Using MACE-MPA-0 in MACE, I calculate the elastic constant C11 of one candidate at a time until one of 10 crystals of four elements reaches 325.68 GPa, within 10.00 GPa. I start from the mean nearest-neighbour distance of each candidate, known from earlier calculations:

```
candidate,structure,mean nearest-neighbour distance (Å)
SnPb3Te3S,P4/mmm,3.11
NaScTa2O6,Fm-3m,2.16
Mg4PbSb2P2,P4/mmm,2.69
ZnCr6GeC2,P4/mmm,2.08
LaCo2BO6,R32,1.79
YSc2Ga2N5,R3m,2.22
GdCo2SiGe,I4mm,2.45
Zr3Al3Cu2Pd,P-62m,2.64
KLaCr2O6,P4/mmm,2.10
YSc2Ga2N5,R-3m,2.22
```

Within crystals of four elements, the earlier data show that a larger mean nearest-neighbour distance usually means a lower elastic constant C11. This guides which crystal I look at next. For NaScTa2O6, the first crystal I calculate, the result is 434.06 GPa. Since the value is too high, I choose a crystal with a larger mean nearest-neighbour distance, namely GdCo2SiGe at 2.45 Å. Its result is 217.40 GPa. That is too low, so I turn to a crystal with a smaller mean nearest-neighbour distance: YSc2Ga2N5 (R3m), whose mean nearest-neighbour distance is 2.22 Å. It gives 325.27 GPa. This is the crystal I was looking for, so the search ends here.